# Finding the share of Si replaced by Sn that gives WSi2 (P6_222) a chosen lattice parameter a

At what share of Si replaced by Sn is the lattice parameter a of WSi2 (P6_222) equal to 4.576 Å, within 0.007 Å? HISS calculations in the unnamed plane-wave code give the answer. Calculations can be done at 0, 2.78, 5.56 and 16.67 % and at no other setting.

The search starts at 5.56 %, with a result of 4.600 Å.

The result is too high, and a single run cannot tell which way to move. At 0 % it is 4.556 Å.

A linear estimate from the last two runs puts the target near 2.5 %. The closest setting, 2.78 %, gives 4.578 Å.

This meets the target of 4.576 Å within the tolerance, and the search ends after three runs.